Biaxial strain in the (0001) plane needed to reach a target band gap for Al3InO6 (R32)

Using VASP with PBE+D3, we look for the biaxial strain in the (0001) plane at which the band gap of Al3InO6 (R32) comes to 3.967 eV, to within 0.030 eV. Before the calculations, each structure was relaxed with PBEsol. At settings other than -2, -1, 0, +1 and +2 %, no runs can be done.

A first calculation at +1 % returns 3.605 eV. With the value below target and no direction yet known, a run at -1 % follows and yields 3.875 eV. Drawing a straight line through the last two points puts the target near -1.7 %, so -2 % comes next and gives 3.988 eV. The target of 3.967 eV is met within the tolerance, and the search is complete after three runs.

All runs described above are listed below in the order in which they were made.

```
strain (%),band gap (eV)
1,3.605
-1,3.875
-2,3.988
```